To find which of 11 films with (111) faces that contain vanadium reaches a work function of 3.8 eV (within 0.1 eV), I calculated candidates one after the other using PBEsol in VASP 6.6.1. Earlier calculations already give the mean nearest-neighbour distance of every candidate, listed below.

| candidate | crystal structure | film | mean nearest-neighbour distance (Å) |
|---|---|---|---|
| Ta2V7(111) | – | 8 Å, Ta at the surface | 2.49 |
| HfVIr6(111) | – | 9 Å, V at the surface | 2.60 |
| V7W2(111) | – | 8 Å, W at the surface | 2.44 |
| VZn3(111) | Cu3Au type | 8.7 Å | 2.55 |
| VCo2Si3(111) | – | 12 Å, V at the surface | 2.29 |
| VPt3(111) | Cu3Au type | 4.5 Å | 2.52 |
| V2Cr7(111) | – | 7 Å, V at the surface | 2.33 |
| V(111) | – | 8 Å, V at the surface | 2.38 |
| V2Co3Si4(111) | – | 9 Å, V at the surface | 2.29 |
| Ti2V7(111) | – | 8 Å, Ti at the surface | 2.48 |
| VNi2Si3(111) | – | 12 Å, V at the surface | 2.30 |

Earlier results for films with (111) faces that contain vanadium show that those with a larger mean nearest-neighbour distance mostly have a larger work function as well, so I used that to guide the choice.

1. First up was HfVIr6(111), with a result of 5.2 eV.
2. That is too high, so the next candidate needed a smaller mean nearest-neighbour distance: V(111), with 2.38 Å. It gave 3.8 eV.

That matches the target of 3.8 eV, so the search among the crystals ended here after two runs.